My aim was to find the biaxial strain in the (0001) plane for which the density of SrZnCdAs2 (P3m1) comes to 5.66 g/cm³ with an accuracy of 0.01 g/cm³. I did this with PBEsol in the unnamed code. I could only run the calculations at 0, +1, +2 and +3 %.

I began with a run at 0 %, which gave 5.87 g/cm³. The value so far was too high. Since stretching a crystal usually lowers its density, I moved to +2 %, which gave 5.73 g/cm³.

I drew a straight line through my last two results, which crosses the target near +3.0 %. The nearest setting available was +3 %, giving 5.66 g/cm³. The result is within the tolerance, which ended the search after three runs.